## Finding the pressure that gives ZrSiO4 (R-3m) the wanted lattice parameter c

This entry searches for the pressure at which the lattice parameter c of ZrSiO4 (R-3m) is 30.8572 Å, allowing 0.0080 Å. PET-OMat-S calculations in UPET supply the values. For reference, the settings that can be run are 0, 2, 4 and 6 GPa. Values in between cannot be computed directly.

I start at 4 GPa, which gives 30.7447 Å. So far the result is too low. It is known that pressure usually shortens the lattice parameters. That points to 2 GPa as the next setting, and it gives 30.7948 Å. A straight line through the last two runs reaches the target at about -0.5 GPa. The nearest available setting is 0 GPa, which gives 30.8571 Å. That is close enough to the target of 30.8572 Å, and the search stops after three runs.